A search of crystals that contain lutetium for a specified mean nearest-neighbour distance

Using PBEsol in VASP 6.6.1, we compute the mean nearest-neighbour distance of 12 crystals that contain lutetium one by one until a candidate reaches 1.86 Å within 0.03 Å. We list the known mean atomic mass of the candidates below.

| candidate | mean atomic mass (u) |
|---|---|
| LuYSi2O7 (C2/c) | 39 |
| Lu4Ti3O12 (R-3) | 54 |
| LuAl2InO6 (Cm) | 44 |
| LuVSe4 (I4_1/amd) | 90 |
| LuZrHf2 (P-6m2) | 156 |
| LuIr2Si2 (I4/mmm) | 123 |
| LuTaO4 (Cmc2_1) | 70 |
| Lu2NbVO8 (C2) | 52 |
| CsLuScAsC (P4_2mc) | 88 |
| Lu2AlGaS5O (Cm) | 62 |
| LuGa2InO6 (R3) | 53 |
| Lu2VAsS8 (I-4m2) | 61 |

Among crystals that contain lutetium, earlier results indicate that the mean atomic mass and the mean nearest-neighbour distance mostly rise together, with a higher mean atomic mass pointing to a larger mean nearest-neighbour distance. This guides the search.

Our first calculation, for LuVSe4, gives 2.34 Å. The value exceeds the target. We therefore choose Lu2NbVO8, whose mean atomic mass is lower at 52 u, and obtain 1.88 Å. This crystal fulfils the criterion, which concludes the search.